Selecting a crystal from crystals of four elements by its minimum optical phonon frequency

Which of 13 crystals of four elements has a minimum optical phonon frequency of 43.1 cm⁻¹, within 4.0 cm⁻¹? The minimum optical phonon frequency is calculated for one candidate at a time with PET-MAD-S 1.6 in UPET 0.3.1. For all candidates, the mean atomic mass is available before the search begins. The values are as follows.

```
candidate           mean atomic mass (u)
CdSnTeSe (P3m1)                    109.4
Nb2Mo2Si7Ge (P4mm)                  53.9
VCdBiO6 (P-1)                       52.0
InBSbAs (Pm)                        80.6
BeCd2SeS2 (Imm2)                    62.8
AlGaWO6 (P-42_1m)                   41.8
AlGaInSb3 (I4mm)                    96.1
SnPbBiAs (R3m)                     152.5
Si2GeSnC2 (I-4m2)                   45.3
Al2InBSb4 (R3m)                     83.3
ScAl2In3N6 (C2/m)                   44.0
TiNb3WC5 (R3m)                      57.0
Si5GeSnC5 (Cm)                      32.7
```

Among crystals of four elements, a higher mean atomic mass has mostly gone with a lower minimum optical phonon frequency in earlier results. This trend guides the choice of candidates.

The search begins with Si5GeSnC5, which gives 98.2 cm⁻¹.

The result is above the target. The search therefore moves to a crystal with a higher mean atomic mass, InBSbAs (80.6 u), which gives 42.0 cm⁻¹.

At 42.0 cm⁻¹, the value for InBSbAs is within the tolerance. The search is complete after two runs.